The question here was which of the 9 crystals that contain platinum reaches a maximum atomic spin moment of 3.30 μB to within 0.06 μB. I used PBE in the unnamed code and calculated the candidates one after the other.

The table below lists the density of states near the Fermi level of each candidate, taken from earlier calculations.

| candidate | structure | DOS within 0.2 eV of the Fermi level (states/eV per atom) |
|---|---|---|
| MnNi2Pt | Pmm2 | 0.88 |
| Ni4Pt | R-3m | 1.64 |
| Fe2CoPt | Immm | 0.95 |
| MnFe3CoPt3 | P-4m2 | 0.70 |
| CoNi6Pt | P4/mmm | 1.48 |
| FeNi6Pt | P4/mmm | 1.25 |
| Fe2Co3Pt | Cmmm | 0.85 |
| Co3Ni2Pt3 | R3m | 1.21 |
| CrCd2FePt2 | R3m | 0.79 |

Earlier results for crystals that contain platinum show that those with a higher density of states near the Fermi level mostly have a smaller maximum atomic spin moment. I used this to guide my choice.

1. The search started with Co3Ni2Pt3, whose maximum atomic spin moment turned out to be 1.98 μB.
2. The value was too low. I therefore picked CrCd2FePt2, with a lower density of states near the Fermi level of 0.79 states/eV per atom, and got 3.42 μB.
3. A straight line through the last two results puts the target at a density of states near the Fermi level of about 0.83 states/eV per atom. Of the candidates left, Fe2Co3Pt (0.85 states/eV per atom) comes nearest, and it gave 2.81 μB.

In the end, the search gave no crystal in the range I needed. My results and the search rule placed the wanted density of states near the Fermi level between 0.79 states/eV per atom and 0.85 states/eV per atom, and none of the candidates still open to me has a value there. The nearest result I obtained belongs to CrCd2FePt2, with 3.42 μB.